To find the pressure at which RbAgI2 (P-3m1) has a lattice parameter a of 4.453 Å (within 0.010 Å), I ran PET-MAD-S 1.6 calculations in UPET. The set of possible settings is fixed: 0, 1, 2, 3 and 4 GPa.

The first run, at 0 GPa, gives 4.602 Å. So far the value is too high. The next setting follows from the fact that pressure usually shortens the lattice parameters, which points to 1 GPa. Its result is 4.524 Å. Drawing a straight line through the last two results gives roughly 1.9 GPa. The next run is at 2 GPa, the nearest available setting, and gives 4.459 Å. With this result inside the tolerance, the search is complete after three runs.